At what biaxial strain in the (110) plane does the volume per atom of CdCu2SiTe4 (I-42m) come to 26.576 Å³, within 0.080 Å³? To answer this, we carried out PBEsol calculations with VASP 6.6.1. Only the settings -2.4, -1.2, 0, +1.2 and +2.4 % are accessible in these calculations.

We started at -1.2 %, which gives 26.972 Å³. Our value is too high. We know that stretching a crystal usually gives it more volume, so the next setting to try is -2.4 %, and it yields 26.602 Å³. With 26.602 Å³ at -2.4 %, the target is met, after two runs.